The aim is to find, among 10 crystals that contain nitrogen, one with an effective hole mass of 0.410 mₑ, within 0.030 mₑ. We calculate the effective hole mass for one candidate at a time with PBEsol in VASP. Earlier calculations have already provided the band gap for all candidates. They are:

```json
[
  {"candidate": "Al2Ga3BN6", "structure": "Cm", "band gap (eV)": 3.0},
  {"candidate": "AlGaB3N5", "structure": "R3m", "band gap (eV)": 2.3},
  {"candidate": "Zn6WTeN8", "structure": "Pm", "band gap (eV)": 1.1},
  {"candidate": "YAlGaInN4", "structure": "Cm", "band gap (eV)": 1.2},
  {"candidate": "Sc4GaN5", "structure": "I4/m", "band gap (eV)": 0.5},
  {"candidate": "HfPbN2", "structure": "P4/nmm", "band gap (eV)": 0.6},
  {"candidate": "B5P3N2", "structure": "R3m", "band gap (eV)": 0.4},
  {"candidate": "ScGaIn2N4", "structure": "Pm", "band gap (eV)": 1.0},
  {"candidate": "ZnAl2SnN4", "structure": "Pm", "band gap (eV)": 0.8},
  {"candidate": "YSc2Ga3N6", "structure": "P3m1", "band gap (eV)": 0.7}
]
```

Earlier results for crystals that contain nitrogen show that those with a larger band gap mostly have a larger effective hole mass. This helps decide which candidate to try next.

First up is Al2Ga3BN6. Its effective hole mass comes out at 0.776 mₑ.

That is too high, so next comes a crystal with a smaller band gap: AlGaB3N5, at 2.3 eV. It gives 0.974 mₑ.

With AlGaB3N5, the result moved away from the target instead of toward it. The band gap isn't all that counts, so we go on with the search. Since that is too high, we pick YAlGaInN4, whose band gap is smaller at 1.2 eV. Its result is 1.721 mₑ.

YAlGaInN4 didn't behave as the rule of thumb suggests, and the result drifted from the target. Other factors besides the band gap matter here, and we keep going. Since that is too high, we pick B5P3N2, whose band gap is smaller at 0.4 eV. Its result is 0.317 mₑ.

From the last two results, a straight line suggests a band gap of roughly 0.5 eV. We try Sc4GaN5 (0.5 eV), the nearest remaining, and get 0.386 mₑ.

That fits, so the search stops with this crystal.